## Density of Rb4VS4 (P-43m) as a function of biaxial strain in the (110) plane

Search over biaxial strain in the (110) plane for Rb4VS4 (P-43m). Target density: 2.871 g/cm³ ± 0.007 g/cm³. Method MACE-MPA-0, program MACE. The available settings are -2, -1, 0, +1 and +2 %, and no others can be run.

The starting run, at -1 %, yields 2.986 g/cm³.

As stretching a crystal usually lowers its density, a value that is too high calls for a step toward +1 %. That run gives 2.919 g/cm³.

The last two runs put the target at about +2.4 % on a straight line. The closest setting, +2 %, gives 2.875 g/cm³.

That meets the target of 2.871 g/cm³ within tolerance. Search closed after three runs.

Below is each run from this entry, listed in the order it was made.

<table>
<tr><th>strain (%)</th><th>density (g/cm³)</th></tr>
<tr><td>-1</td><td>2.986</td></tr>
<tr><td>1</td><td>2.919</td></tr>
<tr><td>2</td><td>2.875</td></tr>
</table>